### Matching a wanted band gap within crystals of space group I-42m

The goal is a crystal with a band gap of 0.583 eV. A deviation of up to 0.090 eV is accepted. There are 13 crystals of space group I-42m to choose from. We calculate them one by one with HSE06 in the unnamed code. For each candidate, the formation energy is known from earlier work. The table collects these results.

```
candidate   formation energy (eV/atom)
Cu2HgPbTe4                      -0.214
AlGaIn2Te4                      -0.427
GaAgHg2Te4                      -0.341
CdAg2SiS4                       -0.569
Mg2GaAgSe4                      -0.996
Mg2AlCuSe4                      -1.102
AlGaIn2S4                       -0.745
SrCu2SiS4                       -1.046
Mg2GaAgTe4                      -0.713
NaZn2AlTe4                      -0.677
ZnAl2SiAs4                      -0.453
Cu2HgGeS4                       -0.412
AlCd2AuSe4                      -0.684
```

In earlier results for crystals of space group I-42m, the formation energy and the band gap mostly move in opposite directions. A higher formation energy thus points to a smaller band gap. This guides the choice. We start with NaZn2AlTe4. The calculated band gap is 2.102 eV. This lies above the target. We therefore try Cu2HgPbTe4, whose formation energy is higher, at -0.214 eV/atom. Its result is 0.000 eV. The last two results define a straight line. It meets the target at a formation energy of about -0.342 eV/atom. GaAgHg2Te4, at -0.341 eV/atom, is nearest among those left. It yields 0.558 eV. This meets the target of 0.583 eV, so the search ends here.